The task is to find, among 14 crystals that contain ruthenium, one whose density of states near the Fermi level is 0.74 states/eV per atom within 0.03 states/eV per atom. Candidates are calculated one by one with revPBE, using SIESTA. Before these calculations, all structures were relaxed with PBEsol. As a guide, the known mean atomic mass of each candidate is collected in the table that follows.

| candidate | mean atomic mass (u) |
|---|---|
| CoRu (P3m1) | 80 |
| TiRu2W (P4/mmm) | 108 |
| PdRuSi (Amm2) | 79 |
| CuRu (P3m1) | 82 |
| HfRuSn2O6 (P4/mmm) | 61 |
| Nb2RuWC4 (Pmm2) | 65 |
| Co3RuSi4 (R3) | 49 |
| RuWMoB2 (Cmmm) | 80 |
| LaRuSi3 (I4mm) | 65 |
| TiRu3 (I4/mmm) | 88 |
| Ga4Ru3 (C2/m) | 83 |
| Al5RuW2 (P4/mmm) | 75 |
| VFeRu2 (Heusler) | 77 |
| CuAg2Ru (P3m1) | 95 |

Earlier results for crystals that contain ruthenium show that those with a higher mean atomic mass mostly have a higher density of states near the Fermi level. This trend guides the choice of candidates.

Calculated first, TiRu3 has a density of states near the Fermi level of 1.19 states/eV per atom. With the last value too high, Nb2RuWC4 is taken next, as its mean atomic mass (65 u) is lower. The calculation yields 0.41 states/eV per atom. The linear estimate from the last two results is a mean atomic mass of about 75 u. Closest to this among those left is Al5RuW2 at 75 u, giving 0.55 states/eV per atom. With the last value too low, Ga4Ru3 is taken next, as its mean atomic mass (83 u) is higher. The calculation yields 0.75 states/eV per atom. The crystal sought is therefore this one, found within the tolerance of the target after four runs.